## Tuning the band gap of KLiSnN2 (P-4m2) by biaxial strain in the (100) plane

To find out which biaxial strain in the (100) plane brought the band gap of KLiSnN2 (P-4m2) to 1.31 eV (within 0.01 eV), I did a series of calculations in VASP 6.6.1 with G0W0@PBEsol. Before these runs, the structures had already been relaxed with PBEsol. Runs were possible at -1, -0.5, 0, +0.5 and +1 % and at no other settings.

The first run, at 0 %, gave 1.29 eV. The result fell short of the target, and I did not yet know which way to go, so I ran -0.5 % next to find out. It gave 1.31 eV. That was within the tolerance of the target, so the search stopped there.